The band gap across crystals of three elements and the search for a target value

Which of 8 crystals of three elements has a band gap of 0.46 eV, within 0.10 eV? The band gap is calculated for one candidate at a time with optB88-vdW in SIESTA 5.4.2. The crystal structures had been relaxed with LDA before these calculations. The table below lists the known mean atomic mass of every candidate.

```
candidate,mean atomic mass (u)
Fe3ReGe8 (C222),78
MnFe3Ge8 (C222),67
SiGe2Sn (P3m1),73
GaBP2 (R3m),36
Sc3GaO6 (R3),30
SiGeO4 (P-42_1m),27
Al2CoO4 (spinel),25
NaMg2Zn2 (I4/mmm),40
```

For crystals of three elements, earlier results indicate that the band gap is mostly smaller when the mean atomic mass is higher. The search makes use of this. A first calculation for Fe3ReGe8 yields 0.00 eV. Since the result is too low, the next candidate should have a lower mean atomic mass. We choose SiGe2Sn, with 73 u, and obtain 0.00 eV. The result lies below the target. Moving to a lower mean atomic mass, we calculate MnFe3Ge8 (mean atomic mass 67 u) and find 0.00 eV. This is too low, so a crystal with a lower mean atomic mass comes next: GaBP2, whose mean atomic mass is 36 u. It gives 0.45 eV. With this result, the crystal sought has been found, after four runs in total.